# Finding the biaxial strain in the (001) plane that gives K2PtCl6 (Fm-3m) a target minimum direct gap

Using r2SCAN in VASP, I searched for the biaxial strain in the (001) plane that gives K2PtCl6 (Fm-3m) a minimum direct gap of 1.872 eV, within 0.008 eV. Runs were possible only at -2.25, -1.5, -0.75 and 0 %, so the answer is limited to these settings.

The first run, at −1.5 %, gives 1.920 eV. The result lies above the target, but the direction is not yet clear from one run, so I try 0 %. That gives 2.020 eV.

A straight line through the last two runs reaches the target at about −2.22 %. The nearest available setting is −2.25 %, which gives 1.867 eV. It meets the target of 1.872 eV within the tolerance, so I made no further runs.